At which biaxial strain in the (001) plane does the in-plane stress of NbWO5 (Amm2) reach -5.919 GPa, within 1.000 GPa? We answer this with PBEsol calculations in VASP. Only the settings -2.4, -1.2, +1.2 and +2.4 % are available for runs.

At +2.4 %, the calculation gives 10.663 GPa.

More stretching needs more tensile stress. With the value so far too high, the search continues at +1.2 %, which yields 5.659 GPa.

A linear estimate from the last two points puts the target near -1.6 %. We run at -1.2 %, the closest setting, and get -6.037 GPa.

This matches the target of -5.919 GPa within tolerance. The search stops after three runs.